ZrH (P4_2/mmc): reaching a set lattice parameter c by adjusting pressure

This part concerns ZrH (P4_2/mmc). Using LDA calculations in CP2K, I search for the pressure at which its lattice parameter c is 4.949 Å, give or take 0.004 Å. For this question I am limited to the settings 0, 3, 6 and 12 GPa, and I cannot place runs between them.

At 0 GPa I get 4.983 Å. The value so far was too high. Since pressure usually shortens the lattice parameters, I moved to 6 GPa, on the side this points to, and obtained 4.941 Å.

Between 0 GPa and 6 GPa the value must pass the target, so I calculated at 3 GPa next and got 4.960 Å. No setting meets the tolerance. The target of 4.949 Å lies between the results for 3 GPa and 6 GPa, which are neighbours among the available settings, but neither result is close enough. The closer of the two is 6 GPa, at 4.941 Å. A straight line between the two results reaches the target at about 4.7 GPa.